## Selecting a crystal from the crystals that contain ruthenium by its density of states near the Fermi level

We sought which of 16 crystals that contain ruthenium has a density of states near the Fermi level of 0.58 states/eV per atom, within 0.03 states/eV per atom, calculating the density of states near the Fermi level one candidate at a time with PBEsol in CP2K 2026.2. Prior to these calculations, all structures were relaxed with PBE. Each candidate's mean atomic mass, known in advance, is listed below.

| candidate | structure | mean atomic mass (u) |
|---|---|---|
| RuB4 | Pnnm | 29 |
| Sr2TiRuO6 | I4/m | 42 |
| PtIrRu2Si4 | Pm | 88 |
| Sr2HfRuO6 | I4/m | 55 |
| ZrRu2W | P4/mmm | 119 |
| AlNi6Ru | P4/mmm | 60 |
| La2TiRuO6 | P4/mmm | 52 |
| ScHfRu2 | P4/mmm | 106 |
| CoIrRuSi6 | I4mm | 58 |
| RuRe | P-3m1 | 144 |
| ZrCrRu2 | P4/mmm | 86 |
| Ni3RuSi2 | P-3m1 | 56 |
| TiTaRu2 | P2/m | 108 |
| Nb3Ru2N5 | R-3m | 55 |
| LaRu2As2 | I4/mmm | 98 |
| AlRu | CsCl type | 64 |

The choice among the candidates is guided by earlier results for crystals that contain ruthenium, in which a higher mean atomic mass mostly came with a higher density of states near the Fermi level.

Calculated first, Sr2HfRuO6 has a density of states near the Fermi level of 0.28 states/eV per atom.

The value lies below the target, and the next candidate, ZrCrRu2, has a higher mean atomic mass of 86 u. It yields 1.87 states/eV per atom.

On a linear estimate, the target should be met at a mean atomic mass near 61 u. AlNi6Ru, with a mean atomic mass of 60 u, is the nearest of the remaining crystals and gives 1.04 states/eV per atom.

The value lies above the target, and the next candidate, Ni3RuSi2, has a lower mean atomic mass of 56 u. It yields 0.59 states/eV per atom.

Since this lies within the tolerance, this crystal is the one that was looked for, and four runs were needed in all.